Calculations with LDA in GPAW were used to find the share of Lu replaced by Sc giving LuMg (CsCl type) a lattice parameter a of 5.1091 Å, within 0.0070 Å. Runs were possible only at the following settings: 0, 33.3, 66.7 and 100 %.

The search began at 100 %, which gave 4.9659 Å.

With the first run already at the end of the available settings and its result too low, only one side was left to search. The run at 66.7 % followed and gave 5.0153 Å.

From the last two runs, a linear estimate pointed to about 3 %. At 0 %, the nearest setting available, the result was 5.1115 Å.

The result fell within the tolerance, and no further runs were needed.